For Sc2Ge2O7 (C2/m), the pressure is sought at which the mean nearest-neighbour distance comes to 1.791 Å, with a tolerance of 0.001 Å. Each run is an HSE06 calculation in VASP. Calculations are available only at 0, 3, 6 and 9 GPa.

The search starts at 0 GPa, where the result is 1.802 Å. So far the value is too high. It is known that pressure usually brings the atoms closer together. The next run accordingly used 6 GPa and obtained 1.788 Å. With the target bracketed by 0 GPa and 6 GPa, the next calculation uses 3 GPa, yielding 1.795 Å. The neighbouring settings 3 GPa and 6 GPa give results on either side of 1.791 Å, both outside the tolerance. No setting in the search satisfies it. The best available is 6 GPa, with 1.788 Å, while a linear estimate puts the target at about 4.7 GPa.